Target: a band gap of 0.468 eV for GaIn3P4 (Cm), within 0.004 eV. Calculations with LDA in GPAW search over strain along [001] under uniaxial stress. Structural relaxation used a different method, r2SCAN. The search is limited to runs at -1, -0.5, 0, +0.5 and +1 %.

Starting at 0 % gives 0.435 eV. That is too low, and one run does not show which way to go. A second run at -1 % gives 0.471 eV. This is within tolerance of the target, 0.468 eV, and the search ends after two runs.